This workflow searches for the pressure that brings the band gap of PbAs2S4 (Pnma) to 0.86 eV (tolerance 0.03 eV). Each run is an HSE06@PBE calculation in GPAW 26.7.0. These calculations start from structures that had already been relaxed with PBE. Only the settings 0, 2, 4 and 8 GPa are available for runs in this workflow.

The search begins with a run at 2 GPa. The result is 1.22 eV.

Since the value is too high and one run gives no sense of direction, 0 GPa is tried next. The result is 1.39 eV.

A linear estimate from the last two results puts the target at roughly 6.2 GPa, so the next run is at 8 GPa. It gives 0.87 eV.

With this value inside the tolerance, the workflow finishes.

A complete list of the runs, in chronological order, is given below.

```
pressure (GPa),band gap (eV)
2,1.22
0,1.39
8,0.87
```